# Band gap of LaTaPb2O6 (C2/m) as a function of biaxial strain in the (001) plane

Calculations with PBEsol in VASP are used to find the biaxial strain in the (001) plane that brings the band gap of LaTaPb2O6 (C2/m) to 1.737 eV within 0.009 eV. Only the following settings can be evaluated: -2.4, -1.2, 0, +1.2 and +2.4 %.

The search begins at 0 %, which gives 1.808 eV. This is above the target. As a single run does not show in which direction to move, a second run is made at -1.2 %. It gives 1.837 eV.

A straight line through the last two runs reaches the target at about +2.9 %. The nearest available setting is +2.4 %, which gives 1.718 eV. The target falls between the runs at 0 % and +2.4 %. The next run is therefore placed at +1.2 % and gives 1.762 eV. The search ends without a setting that satisfies the tolerance. Between the adjacent settings +1.2 % and +2.4 % the result crosses 1.737 eV, but neither value is close enough. Of the two, +2.4 % comes closest with 1.718 eV. Interpolating linearly, the target would be reached at about +1.9 %.